Target: a volume per atom of 10.82 Å³ for Ta3Nb4N7 (I4/mmm), within 0.01 Å³. Setting varied: biaxial strain in the (001) plane. Method: MACE-MPA-0 in MACE 0.3.16. The data set covers -3, -2, -1 and 0 % and no other settings.

First run: at -1 %, 10.95 Å³. The value so far is too high. Since stretching a crystal usually gives it more volume, the next run uses -2 %. It gives 10.89 Å³. By a straight line through the last two points, the target lies at about -3.2 %. Nearest setting: -3 %. Result: 10.82 Å³. That is within the tolerance. In total the search took three runs.